Target: basal-plane Drude plasma energy of 1.5 eV, tolerance 0.1 eV. Candidates: 11 crystals of space group P3m1 that contain carbon. Method: PBE. Program: GPAW. Calculations are made one candidate at a time.

For each candidate, the volume per atom from earlier calculations is as follows.

| candidate | volume per atom (Å³) |
|---|---|
| TaWC | 13.26 |
| NbAlC2 | 12.52 |
| ZrWC | 14.45 |
| TiWC | 12.63 |
| MoSi2C3 | 11.26 |
| WSi2C3 | 11.28 |
| TaSi2C3 | 11.78 |
| TiCrC | 11.29 |
| HfMoC | 14.24 |
| TiMoC | 12.64 |
| VMoC | 11.78 |

Selection rule, valid for crystals of space group P3m1 that contain carbon: a larger volume per atom mostly indicates a lower basal-plane Drude plasma energy, according to earlier results.

The first candidate is NbAlC2. Its basal-plane Drude plasma energy is 2.4 eV. Above target. Selecting a larger volume per atom: TaWC, volume per atom 13.26 Å³, result 5.4 eV. TaWC moves the result in the wrong direction. The rule based on volume per atom does not hold in this case, and the search is continued. To lower the result, ZrWC is chosen, whose volume per atom is larger (14.45 Å³). Its value is 1.5 eV. The value lies within the tolerance around the target of 1.5 eV, so this crystal is the one sought.